# A crystal with a set minimum direct gap, chosen from crystals of four elements

One candidate at a time, mBJ calculations in VASP give the minimum direct gap of 16 crystals of four elements, with the aim of reaching 2.1 eV within 0.1 eV. The calculations start from structures that had been relaxed beforehand with PBE. The candidates are listed below together with their known mean atomic masses.

```
candidate           mean atomic mass (u)
Na2CaIN (P4/mmm)                      45
MgCdSn2O6 (R3)                        47
Ag6MoSiO8 (R3)                        56
ZrHf2TiO8 (Amm2)                      52
SrCuBiO3 (Cmcm)                       68
KLi2AuO2 (I4mm)                       47
Cd5TeSeS3 (Imm2)                      86
AlGaIn2N4 (Pm)                        48
Ca2ZrHfS6 (R3)                        54
LiCuHgI4 (P222)                      111
Si4GeSnN8 (Pm)                        30
Li6AgBiO6 (R-3m)                      32
Sr2ZrPbO6 (Amm2)                      57
LiMg6AlO8 (P4/mmm)                    19
HfTiCd2O6 (R3)                        55
Ba3Ti2SnO9 (Cm)                       51
```

Since earlier results for crystals of four elements show that those with a higher mean atomic mass mostly have a smaller minimum direct gap, the mean atomic mass of each candidate offered a guide to where its minimum direct gap would lie.

1. The search starts with LiCuHgI4, which gives a minimum direct gap of 1.0 eV.
2. The result is too low. Turning to a lower mean atomic mass, the next candidate is Cd5TeSeS3 (86 u), which gives 1.7 eV.
3. The last two results, joined by a straight line, point to a mean atomic mass of about 72 u. Running SrCuBiO3 (68 u), the nearest remaining, gives 1.6 eV.
4. With SrCuBiO3, the result moved in the wrong direction, so the mean atomic mass does not fully determine the outcome. The search continues from here. With the value too low, a candidate with a lower mean atomic mass follows. Sr2ZrPbO6, whose mean atomic mass is 57 u, gives 2.1 eV.

The target is reached with Sr2ZrPbO6, at 2.1 eV. In total, four runs were made.